We have been determining, by calculation with SevenNet-l3i5 in SevenNet 0.13.0, which biaxial strain in the (100) plane gives AlGa4N5 (I-4m2) a density of 5.31 g/cm³ to within 0.01 g/cm³. Only the settings -1.5, -0.75, 0, +0.75 and +1.5 % were available for runs, and no values between them have been computed.

Our starting point was +0.75 %, where the calculation gave 5.36 g/cm³. Since stretching a crystal usually lowers its density, and the value found so far was too high, the search shifted to +1.5 %, where the result was 5.31 g/cm³. Since this is within the tolerance, the search was complete.